The task is to find, among 11 crystals that contain silicon, a crystal with a minimum direct gap of 1.90 eV, give or take 0.30 eV. Calculations with r2SCAN+D3(BJ), carried out in GPAW, are made for one candidate after another. Before the search begins, it helps to recall the mean nearest-neighbour distance of each candidate, which earlier calculations have already provided. These values are given in the following table.

```
candidate,mean nearest-neighbour distance (Å)
Si3GeC2O4 (C2),1.7226
SiO2 (P6_322),1.6145
SiTe2 (Ibam),2.5207
SiSe2 (CdI2 type),2.4613
Si3N4 (P6_3/m),1.7314
K2SiF6 (Fm-3m),1.9537
SiCN2 (Pmn2_1),1.5347
SiPbAs2 (R3m),2.4435
Cs2SiF6 (Fm-3m),2.0313
MgSiN2 (P3m1),1.7770
SiC (wurtzite),1.8808
```

The choice of candidates is guided by what earlier results show for crystals that contain silicon, namely that those with a larger mean nearest-neighbour distance mostly have a smaller minimum direct gap.

The search begins with K2SiF6, which yields 8.77 eV.

Since the value lies above the target, we turn to a crystal with a larger mean nearest-neighbour distance, namely SiTe2 with 2.5207 Å, and obtain 0.48 eV.

A linear estimate from the last two results places the target at a mean nearest-neighbour distance of roughly 2.4236 Å. Among those left, SiPbAs2, with 2.4435 Å, is nearest, and its result is 0.50 eV.

That result is too low, so a crystal with a smaller mean nearest-neighbour distance comes next: Cs2SiF6, whose mean nearest-neighbour distance is 2.0313 Å. It gives 8.22 eV.

The results gathered so far, read alongside the rule that steered the search, point to a mean nearest-neighbour distance somewhere between 2.0313 Å and 2.4435 Å for the crystal we are looking for. None of the remaining candidates lies in that range, so the search stops here. Of all the crystals computed, SiPbAs2 came nearest, at 0.50 eV.